Of 12 crystals that contain molybdenum, which reaches an elastic constant C12 of 117 GPa (tolerance 6 GPa)? Each candidate is calculated in turn with PBE in SIESTA 5.4.2.

Known formation energy per candidate, taken from previous calculations:

```
candidate,formation energy (eV/atom)
MoC (rock salt),0.086
Al2Mo (I4/mmm),-0.080
TaMo (CsCl type),-0.193
Al3Mo (I4/mmm),-0.262
PtMoSi (half-Heusler),0.084
MoP (WC type),-0.670
Rb2MoO4 (spinel),-2.153
TiMoSi2 (P-6m2),-0.364
ReMoP2 (P-3m1),-0.336
Li2MoO4 (spinel),-2.219
Ta2Mo (P-3m1),-0.096
MoSeO2 (P4/mmm),-1.319
```

For crystals that contain molybdenum, formation energy and elastic constant C12 have mostly risen together in earlier results: a higher formation energy, a higher elastic constant C12. Candidates are picked accordingly.

1. The first candidate, ReMoP2, gives 146 GPa.
2. The result is too high. The next candidate is MoP, with a lower formation energy of -0.670 eV/atom. It gives 119 GPa.

This crystal meets the target within tolerance, found after two runs. End of search.